### Finding the biaxial strain in the (001) plane that gives Na3ClO (Pm-3m) a target minimum direct gap

At which biaxial strain in the (001) plane does the minimum direct gap of Na3ClO (Pm-3m) come to 3.632 eV, within 0.005 eV? To answer this, HSE06@PBE calculations are run in GPAW at several settings. The crystal structures used here were relaxed beforehand with r2SCAN. The set of settings for which runs can be carried out is fixed to 0, +0.5, +1 and +1.5 %.

The search starts at 0 %, where the result is 3.727 eV. Because the first run was made at an extreme setting and came out too high, every remaining choice lies on one side of it. The workflow therefore moves to +1 %, and this run returns 3.662 eV. A linear estimate from the last two results places the target near +1.46 %. The next run is therefore at +1.5 %, the closest setting available, and it gives 3.630 eV. This value matches 3.632 eV within the tolerance, which ends the search.